## Matching a target volume per atom within crystals that contain tin

To find which of 10 crystals that contain tin has a volume per atom of 21.45 Å³ within 0.60 Å³, candidates are calculated one at a time with r2SCAN in VASP 6.6.1. The table below gives the mean atomic mass of every candidate, which is known in advance.

| candidate | structure | mean atomic mass (u) |
|---|---|---|
| SnO | P4/nmm | 67.4 |
| SnP2 | rutile | 60.2 |
| SnO | zinc blende | 67.4 |
| GeSnTe2 | R-3m | 111.6 |
| Sn3O | Cu3Au type | 93.0 |
| Sn2C | P3m1 | 83.1 |
| GeSn5 | P3m1 | 111.0 |
| CsSnBr3 | cubic perovskite | 98.3 |
| SnTe2 | rutile | 124.6 |
| GeSn2 | P-3m1 | 103.3 |

In earlier results for crystals that contain tin, mean atomic mass and volume per atom have mostly risen together, a higher mean atomic mass going with a larger volume per atom. This helps decide which candidate to try.

The calculation for GeSn5, the first candidate, gives 33.23 Å³.

To bring the value down, a crystal with a lower mean atomic mass is chosen: Sn2C, at 83.1 u. It gives 21.93 Å³.

That matches the target of 21.45 Å³, and the search stops with this crystal.